# Tuning the band gap of NaLiAs2F12 (R-3m) by pressure

At which pressure does the band gap of NaLiAs2F12 (R-3m) reach 5.10 eV, within 0.02 eV? We answer this with PBE calculations in Quantum ESPRESSO 7.5. Only the settings 0, 1.5, 3, 4.5 and 6 GPa are available, so the search is limited to these values.

The search opens with a run at 0 GPa, which gives 4.80 eV. The value from the first run, made at the extreme setting, is too low. With only one direction left, we take 3 GPa next. The result is 4.95 eV. The linear estimate from the last two runs puts the target near 6.0 GPa. We run at 6 GPa, the closest setting available, and get 5.11 eV. This meets the target of 5.10 eV within the tolerance. The search is complete.